The target is a lattice parameter b of 2.661 Å for FeNi (R-3m), within 0.010 Å. We calculate with PET-OMat-S in UPET to locate the share of Ni replaced by Pt that gives it. Runs are available at 0, 33.3, 66.7 and 100 % and at no other setting.

The first run, at 100 %, gives 2.727 Å. The opening run at the edge of the range returns a value above the target. That leaves settings on one side only, and 33.3 % comes next, with a result of 2.579 Å. Drawing a straight line through the last two results places the target near 70 %. We take 66.7 %, the nearest setting we can use, and obtain 2.657 Å. The value is close enough to the target, so the search concludes after three runs.